Find, among 8 crystals of three elements, one with an effective electron mass of 0.6 mₑ within 0.1 mₑ. Each candidate is calculated in turn with PBE+D2 in Quantum ESPRESSO.

Below, minimum direct gap for each candidate, taken from earlier calculations.

| candidate | structure | minimum direct gap (eV) |
|---|---|---|
| Al3As2P | P3m1 | 2.2 |
| Sc2Ge2S5 | P-3m1 | 0.9 |
| Al3SbAs2 | P3m1 | 0.8 |
| Al4As3P | P-43m | 1.3 |
| MoTeS | R3m | 1.4 |
| YAlN2 | P4/mmm | 0.3 |
| Sc2Ge2Se5 | P-3m1 | 0.7 |
| Li7AgO4 | P-43m | 2.7 |

Earlier results for crystals of three elements show that a larger minimum direct gap mostly goes with a larger effective electron mass. This guides the choice.

1. We start with Sc2Ge2Se5: 0.2 mₑ.
2. The result is below the target, so we move to a larger minimum direct gap and take Li7AgO4, at 2.7 eV. Result: 0.6 mₑ.

This is the one looked for. It agrees with 0.6 mₑ within the tolerance.